Search over share of Nb replaced by Ta for a chosen Debye temperature of NbP (I4_1md)

This section looks for the share of Nb replaced by Ta that gives NbP (I4_1md) a Debye temperature of 489.77 K, within 8.00 K. All runs use PET-MAD-S 1.6 in UPET 0.3.1. Calculations are available only at 0, 25, 50, 75 and 100 %.

Run 1 is at 50 % and gives 442.61 K. The target is higher than this. To learn which way to go, a second run is made at 0 %. It yields 513.83 K.

A linear estimate from the last two runs puts the target near 17 %. The closest setting that can be used is 25 %. The run there gives 471.59 K. The target is 489.77 K. It lies between the results of 0 % and 25 %, which are next to each other. Neither is close enough. The best available setting is 25 %, giving 471.59 K. Interpolating between the two gives about 14 %.